**The volume per atom of BaSe (rock salt) as a function of biaxial strain in the (001) plane: work so far**

At which biaxial strain in the (001) plane does BaSe (rock salt) reach a volume per atom of 37.210 Å³, within 0.100 Å³? We settle this with rev-vdW-DF2 calculations done in CP2K. The setup allows runs at 0, +0.8, +1.6 and +2.4 % only, and nothing in between.

The search begins at 0 %, with a result of 36.418 Å³. Our current value was too low. Physics helps here: stretching a crystal usually gives it more volume. That fixes the side of the next setting, +1.6 %, and the run there gave 37.438 Å³. With the target lying between the results at 0 % and +1.6 %, the next setting is +0.8 %, and it yields 36.926 Å³. The search ends without a match. The target, 37.210 Å³, falls between the results for the neighbouring settings +0.8 % and +1.6 %, and both lie outside the tolerance. We report +1.6 %, with 37.438 Å³, as the closest. A linear interpolation suggests the target would be reached at about +1.24 %.